Target: a mean nearest-neighbour distance of 1.904 Å for GaN (wurtzite), within 0.002 Å. Variable: biaxial strain in the (11-20) plane. Method: LDA in SIESTA 5.4.2. The calculations can be done at -3.6, -2.4, -1.2 and 0 % and at no other setting.

First run: 0 %, giving 1.934 Å. Because stretching a crystal usually moves its atoms apart and the current value is too high, the next setting to try is -2.4 %. This yields 1.912 Å.

The last two runs define a straight line. It hits the target near -3.3 %. The run at -3.6 %, the nearest setting, gives 1.903 Å. This lies within the tolerance. The search ends.